# Finding the biaxial strain in the (001) plane that gives LiPN2 (I-42d) a chosen effective hole mass

To find the biaxial strain in the (001) plane at which LiPN2 (I-42d) has an effective hole mass of 1.219 mₑ within 0.006 mₑ, runs at several settings are calculated with PBE in SIESTA 5.4.2. Calculations are available only at -1.5, -1, -0.5 and 0 %.

The calculation at -1 %, the first in the series, gives 1.287 mₑ.
Too high so far. A second run at 0 % is needed to see which way to go, and it gives 1.216 mₑ.
That is close enough to the target of 1.219 mₑ, and the search stops here.